### GaP (zinc blende): biaxial strain in the (001) plane required for a given minimum direct gap

For GaP (zinc blende), which biaxial strain in the (001) plane gives a minimum direct gap of 2.56 eV within 0.01 eV? Calculations with r2SCAN+D4 in VASP decide. Runs can be made only at -3, -2, -1 and 0 %.

The first run is at 0 % and gives 2.44 eV. Since the first run already sat at an end of the range and came out too low, every remaining candidate lies on one side of it. Next: -2 %. Result: 2.56 eV. The target is 2.56 eV, and this result is within the tolerance. Total: two runs.